Using VASP at the PBEsol level, we searched for the pressure giving AuSbSeS (R3m) a density of 6.35 g/cm³, within 0.04 g/cm³. We can carry out calculations at 0, 1, 2, 3 and 4 GPa, and at no other settings.

Starting at 4 GPa, we obtain 7.07 g/cm³. Pressure raises the density, as is well established. With the value too high, the search moves to 3 GPa and obtains 6.88 g/cm³. Drawing a straight line through the last two results suggests about 0.2 GPa. The nearest setting we can use is 0 GPa, giving 6.36 g/cm³. That meets the tolerance, and the search finishes after three runs.